For TaSiC2 (Pm), we look for the strain along [001] under uniaxial stress at which the volume per atom equals 12.198 Å³ to within 0.005 Å³. Each run uses r2SCAN in VASP. Only the settings -2.25, -1.5, -0.75 and 0 % can be computed, and the search is restricted to them.

At 0 %, the first result is 12.260 Å³. The value so far is too high. Since stretching a crystal usually gives it more volume, the next run moves to -1.5 %. It gives 12.197 Å³. With this, the target is met and the search is complete. By interpolation, the setting for exactly 12.198 Å³ lies near -1.476 %.